We look for the biaxial strain in the (001) plane that gives InB3N4 (P-43m) a Poisson's ratio of 0.2720, to within 0.0008. Each run is a PBEsol calculation in Quantum ESPRESSO. Each run must use one of the listed settings. These are -0.75, 0, +0.75 and +1.5 %.

Run one is at 0 %. It yields 0.2705. Below target. To learn which way to move, a second run is made at +1.5 %. It gives 0.2648. The change went the wrong way. So the next run is at −0.75 %. The result is 0.2744. So no available setting works. The neighbours −0.75 % and 0 % bracket 0.2720, but both results fall outside the tolerance. 0 % is closest, with 0.2705. A straight line through the two results meets the target at roughly −0.29 %.